This search concerns La2PbS4 (I-42d). We want its mean nearest-neighbour distance to come to 2.886 Å, within 0.002 Å, by choosing the biaxial strain in the (110) plane. Each setting is calculated with PBEsol in VASP. Settings in between cannot be run. The allowed settings are -2.4, -1.6, -0.8 and 0 %.

At 0 %, the first run gives 2.900 Å. So far the result is too high. Since stretching a crystal usually moves its atoms apart, we move to -1.6 %. The result is 2.873 Å. A straight line through the last two runs reaches the target at about -0.83 %. The nearest available setting is -0.8 %. It gives 2.887 Å. The tolerance is met. The search took three runs in total.

The following table summarizes each run from the steps above. Rows appear in the order of the calculations.

```
strain (%)  mean nearest-neighbour distance (Å)
0                                         2.900
-1.6                                      2.873
-0.8                                      2.887
```